Tuning the lattice thermal conductivity at 300 K of NaCoO2 (R-3m) by biaxial strain in the (0001) plane

The question is which biaxial strain in the (0001) plane brings the lattice thermal conductivity at 300 K of NaCoO2 (R-3m) to 33.6 W/(m K), with a tolerance of 0.5 W/(m K). It is answered with PBEsol calculations in Quantum ESPRESSO. Results can be obtained for -2, -1, 0, +1 and +2 %, and for no setting in between or beyond.

The first run, at 0 %, gives 36.1 W/(m K). This is above the target, and one run does not show which direction lowers it, so a second run is made at −1 %. It gives 38.4 W/(m K).

Fitting a straight line to the last two results puts the target near +1.1 %. The run is made at +1 %, the nearest available setting, giving 33.4 W/(m K). This is within the tolerance, and the search ends here.